## Adjustment of pressure to set the volume per atom of BaSnO3 (cubic perovskite)

The pressure at which BaSnO3 (cubic perovskite) has a volume per atom of 14.15 Å³ (tolerance 0.08 Å³) is determined from a series of PBE+D3(BJ)+SOC calculations with SIESTA 5.4.2. Calculations are available only at 0, 5, 10 and 20 GPa.

The search begins at 0 GPa with a result of 14.63 Å³. The result is too high. The next setting, 5 GPa, was taken on the side indicated by the fact that pressure lowers the volume per atom. It gave 14.14 Å³. This satisfies the tolerance for the target value 14.15 Å³, and the search ends after two runs. Exactly 14.15 Å³ corresponds, by interpolation between the runs, to about 4.90 GPa.